This search examines 9 single layers for a band gap of 1.348 eV, with a tolerance of 0.070 eV. Each candidate is calculated individually with SCAN, using VASP. The table below lists the mean nearest-neighbour distance of the candidates, taken from earlier calculations.

| candidate | mean nearest-neighbour distance (Å) |
|---|---|
| W3SeS5 | 2.4099 |
| W3Se5S | 2.4629 |
| Sb2Te2Se | 2.9561 |
| Mo2Te2SeS | 2.5235 |
| BiSbTeSe2 | 2.9063 |
| BiAsTeSe2 | 2.7996 |
| MgAl2S4 | 2.2570 |
| MgGeSn2O4 | 2.0481 |
| InI | 3.1782 |

The choice of candidates is guided by earlier results for single layers, in which a larger mean nearest-neighbour distance mostly accompanies a smaller band gap. Starting with BiAsTeSe2, one obtains a band gap of 1.089 eV. Since the result is too low, the search moves to a smaller mean nearest-neighbour distance. The candidate Mo2Te2SeS, whose mean nearest-neighbour distance is 2.5235 Å, gives 1.388 eV. It is thus the crystal that was sought, and the search ends here.